Of 12 crystals of space group R-3m, one with a Debye temperature of 504.12 K, within 20.00 K, is sought. Each candidate is calculated in turn with MACE-MPA-0 in MACE 0.3.16. For each candidate, the mean nearest-neighbour distance is already available from earlier calculations:

| candidate | mean nearest-neighbour distance (Å) |
|---|---|
| TaNb3C4 | 2.24 |
| Cs5AuSb2 | 3.44 |
| Mn2GaCdNi4 | 2.49 |
| AuAsO2 | 2.10 |
| Zr2HfSiO8 | 2.07 |
| Li2NbCr3O8 | 2.01 |
| HfNb4C5 | 2.26 |
| TaNb | 2.84 |
| Sc4InN5 | 2.27 |
| V2Ir3Ru3 | 2.71 |
| Mn2CdFe4Pb | 2.65 |
| Cu3Rh | 2.58 |

Among crystals of space group R-3m, a larger mean nearest-neighbour distance has mostly gone with a lower Debye temperature in earlier results. The choice of candidate follows this trend.

For AuAsO2, the first candidate, the Debye temperature is 242.11 K. Since the last result is too low, the next candidate has a smaller mean nearest-neighbour distance: Li2NbCr3O8, at 2.01 Å, giving 485.73 K. The target is 504.12 K, and this crystal meets it. Total: two runs.